This memo sets out a search for the pressure giving Ni2Ge (P6_3/mmc) a change in volume per atom of −1.74 % within 0.10 %, using PBEsol calculations in VASP. Runs are limited to 1.5, 3, 4.5 and 6 GPa, and no intermediate settings are available.

A first calculation at 1.5 GPa yields −0.73 %. Because the first setting was at the edge of the range and its value was too high, the remaining settings all lie in one direction. 3 GPa follows and returns −1.44 %. The change was in the right direction but insufficient, so we went on to 4.5 GPa, which gives −2.12 %. The search ends without a match. Settings 3 GPa and 4.5 GPa are adjacent and bracket the target of −1.74 %, yet both fall outside tolerance. 3 GPa comes closest with −1.44 %, and linear interpolation places the target at roughly 3.7 GPa.